The following question is considered: at which strain along [100] under uniaxial stress is a mean nearest-neighbour distance of 2.2611 Å obtained for ScInN2 (P4/mmm), within 0.0008 Å? It is answered by calculations with PBEsol in VASP. The settings open to calculation are restricted to -1.5, -1, -0.5 and 0 %.

The search is begun at 0 %, where 2.2767 Å is obtained. Because the current result is too high and stretching a crystal usually moves its atoms apart, the search proceeds to -0.5 %. The value found there is 2.2716 Å.

A linear estimate from the last two runs places the target at about -1.53 %. The run is therefore made at -1.5 %, the nearest available setting, and yields 2.2616 Å. With this result the target of 2.2611 Å is reached within the tolerance, and the search is ended.